At which shear strain between [110] and [001] does the minimum direct gap of SrTiO3 (cubic perovskite) reach 2.100 eV, within 0.010 eV? We answer this with PBEsol calculations in VASP 6.6.1. Only a fixed set of settings can be used. These are 0, +1.12, +2.25 and +3.38 %.

The first run, at 0 %, gives 2.168 eV. The first run used the setting at one end of the range, and its result was too high. Only settings on one side remain. The next run uses +2.25 % and gives 2.067 eV. Fit a straight line to the last two points. It predicts the target at about +1.5 %. So we try +1.12 %, which gives 2.119 eV. There is no setting between +1.12 % and +2.25 %. The target, 2.100 eV, falls between their results, but neither is close enough. The best we can do is +1.12 %, which gives 2.119 eV. If the value changed linearly between the two, it would reach the target at about +1.5 %.